## Which of the crystals of four elements has the wanted elastic constant C33

Which of 11 crystals of four elements has an elastic constant C33 of 74.76 GPa, within 10.00 GPa? To find out, I calculated the elastic constant C33 with PET-OMat-S in UPET for one candidate after another. Here are the candidates with their volume per atom, as found in earlier calculations:

| candidate | structure | volume per atom (Å³) |
|---|---|---|
| Li2TaPO6 | R3 | 9.093 |
| VWSi3Ge | P4mm | 13.728 |
| Zr2NiRuSi2 | R-3m | 17.635 |
| TiVMnRu | P4mm | 13.281 |
| Ga3InSb2N6 | P31m | 14.870 |
| GaCu2BiSe4 | I-4 | 25.443 |
| CaCoNiAs2 | I-4m2 | 16.613 |
| Ti2CrSiC4 | P3m1 | 11.926 |
| Al2B2AsN3 | P3m1 | 10.449 |
| Sr2NbAlO6 | P4/mmm | 12.464 |
| AlGa2SbP2 | I-4m2 | 23.645 |

Among crystals of four elements, the earlier calculations mostly pair a larger volume per atom with a lower elastic constant C33. I applied this rule only to crystals of four elements when choosing the next candidate.

1. The search began with Li2TaPO6, which gave an elastic constant C33 of 350.54 GPa.
2. The result was above the target, so the next run was Zr2NiRuSi2, with its larger volume per atom of 17.635 Å³. It gave 193.63 GPa.
3. From a linear estimate through the last two results, the target lies near a volume per atom of 24.106 Å³. The closest remaining candidate is AlGa2SbP2, at 23.645 Å³. It gave 95.29 GPa.
4. A linear estimate from the last two results points to a volume per atom of about 24.900 Å³. Among those left, GaCu2BiSe4 with 25.443 Å³ comes closest, and its result was 72.32 GPa.

With this result within the tolerance, the search is over after four runs, and this is the crystal I was after.